The target is a mean nearest-neighbour distance of 2.7806 Å for SrCa5Li3Pt3 (Cm), with a tolerance of 0.0020 Å. The setting varied is pressure, and each point is calculated with HSE06 in the unnamed plane-wave code. Calculations are available only at 0, 0.5, 1 and 2 GPa.

The search begins at 0.5 GPa, with a result of 2.7692 Å. The search moves to 0 GPa, because the value is too low and pressure usually brings the atoms closer together. The result there is 2.7802 Å. That matches the target of 2.7806 Å within the tolerance, and the search stops here.